### Search among films that contain silicon for a target ionisation energy

Aim: among 13 films that contain silicon, find one with an ionisation energy of 7.81 eV (tolerance 0.20 eV). Each candidate is calculated in turn with HSE06@PBE, using GPAW. Before these runs the structures were relaxed with a different method, PBEsol. The candidates and their band gaps, known from earlier runs:

| candidate | crystal structure | film | band gap (eV) |
|---|---|---|---|
| LaTaSi2O8(100) | I-4m2 | 10.3 Å | 4.940 |
| HfSiC2(11-20) | P6_3mc | 8.4 Å | 1.256 |
| SiGe(001) | C2/m | 13.4 Å, H-capped | 1.612 |
| SiCO4(110) | C222_1 | 13.3 Å | 5.160 |
| Ga2SiGeO7(010) | Cm | 4.1 Å | 3.471 |
| SiGe2(11-20) | P3m1 | 4.0 Å, H-capped | 2.805 |
| SnSiO4(010) | P2_1/c | 4.6 Å | 3.736 |
| Si2Ge3Sn(010) | Imm2 | 18.2 Å, H-capped | 1.044 |
| Si4F(111) | – | 13 Å, H-capped, F at the surface | 1.466 |
| Mg2Si(111) | antifluorite | 14.6 Å | 0.894 |
| MgSiO3(100) | C2/m | 5.2 Å | 4.742 |
| ZrSiO4(100) | I-4m2 | 7.4 Å | 4.906 |
| Si3GeF(010) | – | 13 Å, H-capped, F at the surface | 1.061 |

Guide for the search: among films that contain silicon, the band gap and the ionisation energy have mostly risen together in earlier results, a larger band gap going with a higher ionisation energy.

For Mg2Si(111), taken first, the calculated ionisation energy is 3.52 eV. Since the last result is too low, tried MgSiO3(100) (a larger band gap, 4.742 eV) and got 7.74 eV. This is the crystal sought (target 7.81 eV). Search stopped after two runs.